## The share of Cd replaced by Hg required for a target refractive index at 589 nm in CdS (rock salt)

To locate the share of Cd replaced by Hg that brings the refractive index at 589 nm of CdS (rock salt) to 3.579 (tolerance 0.030), we carried out a series of r2SCAN+rVV10 calculations with VASP. Calculations are available only at the following settings: 0, 25, 50, 75 and 100 %.

The first run, at 0 %, gives 3.093. A value below the target at the limiting setting restricted the search to the settings on the opposite side. Accordingly, 25 % was chosen for the second run, and it gave 3.208. The last step went in the right direction but not far enough, so the next run was made further on, at 75 %. It gives 3.574. The result is within the tolerance, so no further runs were required.